Target: an ionisation energy of 7.86 eV, within 0.10 eV. The candidates are 9 films that contain tin. Their ionisation energy is calculated one by one with HSE06 in the unnamed plane-wave code. Relaxation of the structures was done first, with PBE.

For each candidate, the band gap is known from previous calculations. The table collects these values.

```json
[
  {"candidate": "SnO2(100)", "crystal structure": "P4_2/nmc", "film": "7.2 Å", "band gap (eV)": 1.62},
  {"candidate": "HfSnO4(010)", "crystal structure": "Cmmm", "film": "6.9 Å", "band gap (eV)": 4.23},
  {"candidate": "MgSnO3(11-20)", "crystal structure": "R-3", "film": "8.0 Å", "band gap (eV)": 2.80},
  {"candidate": "Mg2SnO4(100)", "crystal structure": "Pbam", "film": "5.2 Å", "band gap (eV)": 3.49},
  {"candidate": "RbTlSnF6(11-20)", "crystal structure": "P3m1", "film": "12.4 Å", "band gap (eV)": 6.20},
  {"candidate": "ZnSnN2(100)", "crystal structure": "Pca2_1", "film": "14.8 Å", "band gap (eV)": 0.65},
  {"candidate": "Sr2HfSnO6(100)", "crystal structure": "I4/m", "film": "11.5 Å", "band gap (eV)": 4.18},
  {"candidate": "Sn4PbTe2S3(11-20)", "crystal structure": "R3m", "film": "8.6 Å", "band gap (eV)": 1.42},
  {"candidate": "Mg2TiSnO6(0001)", "crystal structure": "–", "film": "9 Å, Sn at the surface", "band gap (eV)": 3.59}
]
```

Earlier results for films that contain tin show a trend. Those with a larger band gap mostly have a higher ionisation energy. This guides the choice. The rule applies only to films that contain tin. The search starts with SnO2(100). The result is 7.73 eV. The result is below the target. So a crystal with a larger band gap comes next: MgSnO3(11-20), at 2.80 eV. It yields 7.84 eV. This crystal is the one sought. The search ends.